The target is a maximum zone-centre phonon frequency without LO shift of 383.55 cm⁻¹ for LiAl (Fd-3m), with a tolerance of 0.70 cm⁻¹. The setting varied is biaxial strain in the (001) plane. Each run is a SevenNet-l3i5 calculation in SevenNet. Only -1.5, -0.75, 0, +0.75 and +1.5 % can be used as settings.

The first run, at 0 %, gives 375.71 cm⁻¹. The value lies below the target. A second point is needed. At +1.5 %, the result is 370.05 cm⁻¹. By a straight line through the last two results, the target lies at about −2.08 %. −1.5 % is the nearest setting that can be used. It gives 383.60 cm⁻¹. That is within the allowed distance from 383.55 cm⁻¹. The search is complete.